# Screening crystals of space group Cc that contain tellurium for a specified transverse speed of sound

For 8 crystals of space group Cc that contain tellurium, the aim was to find one with a transverse speed of sound of 1.05 km/s, within 0.02 km/s. The transverse speed of sound was obtained one candidate at a time, with PET-MAD-S 1.6 in UPET. Earlier calculations have already provided the mean nearest-neighbour distance of every candidate. These values are listed here:

| candidate | mean nearest-neighbour distance (Å) |
|---|---|
| ZnHg2Te3 | 2.71 |
| GaInTeS2 | 2.40 |
| AlGa2Cd3Bi3Te3 | 2.74 |
| Cu2HgSiTe3Se | 2.50 |
| Ga2TeSeS | 2.39 |
| MgCd2TeS2 | 2.55 |
| BiSbTe3 | 2.90 |
| GaCuTeS | 2.37 |

For crystals of space group Cc that contain tellurium, a larger mean nearest-neighbour distance has been found in earlier results to go mostly with a lower transverse speed of sound. The choice was guided by this.

A value of 1.93 km/s was obtained for MgCd2TeS2, the first candidate. To bring the result down, BiSbTe3 was taken next, as its mean nearest-neighbour distance of 2.90 Å is larger. It gave 1.04 km/s. This crystal is therefore the one that was looked for, and the search was ended there.